Using UPET 0.3.1 with PET-MAD-S 1.6, we search for the biaxial strain in the (11-20) plane that gives NiSe (NiAs type) an in-plane stress of 1.0 GPa, accepting any result within 0.2 GPa of this value. Within the present set of calculations, the setting can take only the values -2, -1, +1 and +2 %, and values in between are not accessible.

The search opens with a run at -2 %, which gives -2.6 GPa. As the current result is too low and more stretching needs more tensile stress, the search continues on the side this indicates, with -1 %. That run gives -1.2 GPa.

The linear estimate from the last two runs places the target at roughly +0.6 %, so the next run is made at +1 %, the nearest setting available. It gives 1.1 GPa. The search thus ends at +1 %, where the value of 1.1 GPa agrees with the target within the tolerance. It took three runs.